This search covers 14 crystals that contain silicon. We seek a minimum direct gap of 1.7 eV within 0.2 eV. Each candidate is calculated in turn with LAK in VASP 6.6.1. Structural relaxation was done separately, with r2SCAN. For each candidate, the known mean atomic mass is given below.

| candidate | structure | mean atomic mass (u) |
|---|---|---|
| BeSiAs2 | I-42d | 47 |
| OsSi | P2_13 | 109 |
| Y4HfSi3O14 | R-3m | 38 |
| Si3Ge2 | Imm2 | 46 |
| Si2Ge3Sn | Imm2 | 65 |
| Si5GeN8 | Cc | 23 |
| Si3GeSn4 | Pmm2 | 79 |
| SnSiO4 | P2_1/c | 35 |
| SiGeO4 | Pc | 27 |
| Zn3Si2GeP6 | C2 | 43 |
| Tl6SiGeF14 | Cmmm | 72 |
| HfZn4SiO8 | I-4 | 43 |
| HfSiO4 | P4/mmm | 45 |
| Na2HgSiO4 | C222_1 | 42 |

For crystals that contain silicon, mean atomic mass and minimum direct gap mostly move in opposite directions in earlier results. A higher mean atomic mass therefore suggests a smaller minimum direct gap. First, SnSiO4: the minimum direct gap is 3.1 eV. Too high, so a crystal with a higher mean atomic mass is tried: BeSiAs2, at 47 u, which gives 1.7 eV. It meets the target within the tolerance. The search ends after two runs.